Calculations with r2SCAN in the unnamed plane-wave code determine which uniaxial strain along y brings the volume per atom of Sn (I4_1/amd) to 26.8 Å³, within 0.1 Å³. Only the settings -2.88, -0.83, -0.5, 0 and +4.18 % are accessible to the calculations.

At 0 %, the first calculation yields 27.6 Å³. With the result too high, the search turns to the side indicated by physics: stretching a crystal usually gives it more volume. Accordingly, -0.83 % is run next and returns 27.4 Å³. A straight line through the two latest results gives about -3.32 %. The nearest setting that can be used is -2.88 %. It gives 26.8 Å³. The result matches 26.8 Å³ within the tolerance. The search ends here.